## On the share of Al replaced by Ga required for a given lattice parameter a of AlPt (P2_13)

This section seeks the share of Al replaced by Ga that brings the lattice parameter a of AlPt (P2_13) to 4.9284 Å within 0.0006 Å, using a series of PBE calculations in the unnamed code. The set of settings at which calculations were possible is limited to 0, 6.25, 12.5 and 25 %.

Calculated at 0 %, the value is 4.9164 Å.

A value that is too low at an extreme setting leaves only one direction open. Accordingly, 6.25 % was examined next, and it gave 4.9189 Å.

The last two results, joined by a straight line, indicate a setting of about 30.0 %. The next run uses the closest available value, 25 %, and gives 4.9288 Å.

The target is thus reached within the tolerance, and the search ends here.